I looked for the biaxial strain in the (0001) plane at which the density of ZnCdSeS (P3m1) reaches 4.878 g/cm³, within 0.020 g/cm³, by calculating it with Stillinger-Weber in LAMMPS. Only -2.4, -1.2, 0, +1.2 and +2.4 % can be used as settings.

The first run, at +1.2 %, gives 4.951 g/cm³.
The value so far is too high. Since stretching a crystal usually lowers its density, I moved to +2.4 %, which gave 4.873 g/cm³.
The value is within the tolerance, so the search was complete after two runs.
Interpolated between the calculated points, the setting for exactly 4.878 g/cm³ is roughly +2.32 %.